Finding a crystal with a given minimum direct gap among crystals of the CdI2 type

Which of 9 crystals of the CdI2 type has a minimum direct gap of 1.190 eV, within 0.100 eV? The minimum direct gap is calculated for one candidate at a time with r2SCAN in VASP 6.6.1. The geometries come from a prior relaxation with PBE+D3(BJ).

The table lists the known mean atomic mass of every candidate.

| candidate | mean atomic mass (u) |
|---|---|
| PtO2 | 76 |
| HfSe2 | 112 |
| HfS2 | 81 |
| HfO2 | 70 |
| ZrS2 | 52 |
| ZrO2 | 41 |
| SnS2 | 61 |
| ZrSe2 | 83 |
| SnSe2 | 92 |

Earlier results for crystals of the CdI2 type show that those with a higher mean atomic mass mostly have a smaller minimum direct gap. This guides the choice.

The search starts with HfS2, which yields 2.151 eV.

The result lies above the target. A crystal with a higher mean atomic mass comes next, SnSe2 (92 u), and gives 1.220 eV.

This crystal is the match, and the search concludes.